**Searching among crystals of space group P-31m for a prescribed density of states near the Fermi level**

Which of 9 crystals of space group P-31m has a density of states near the Fermi level of 0.53 states/eV per atom, within 0.01 states/eV per atom, is examined here with PBEsol in Quantum ESPRESSO, the density of states near the Fermi level being calculated for one candidate at a time.

For each candidate, the volume per atom obtained in earlier calculations is given in the table below.

| candidate | volume per atom (Å³) |
|---|---|
| Cr2N | 9.342 |
| V2N | 10.160 |
| Nb2N | 13.169 |
| Mo2N | 11.943 |
| Nb2C | 13.722 |
| Ta2N | 13.087 |
| PdAs2O6 | 10.649 |
| W2N | 12.122 |
| Mo2C | 12.201 |

For crystals of space group P-31m, it is known from earlier results that the density of states near the Fermi level is mostly lower where the volume per atom is larger. This relation served as a guide in the search.

For Nb2N, the first crystal calculated, the density of states near the Fermi level comes out as 0.39 states/eV per atom. To raise the result, a crystal with a smaller volume per atom is selected: W2N (12.122 Å³). Its calculation yields 0.53 states/eV per atom. The target of 0.53 states/eV per atom is reached within the tolerance, and the search was completed after two runs with this crystal.